Finding the strain along [010] under uniaxial stress at which AlCuAgPt (Pmmm) reaches a target transverse strain

Using SevenNet with SevenNet-l3i5, we search for the strain along [010] under uniaxial stress that gives AlCuAgPt (Pmmm) a transverse strain of -0.74 %, accepting any result within 0.07 % of this value. Within the present set of calculations, the setting can take only the values -1.6, -0.8, +0.8 and +1.6 %, and values in between are not accessible.

At -0.8 %, the starting point of the search, the result is 0.36 %. As the current result is too high and a crystal that is stretched in one direction usually shrinks across it, the search continues on the side this indicates, with +1.6 %. That run gives -0.70 %. The target of -0.74 % is thus met within the tolerance, which concludes the search.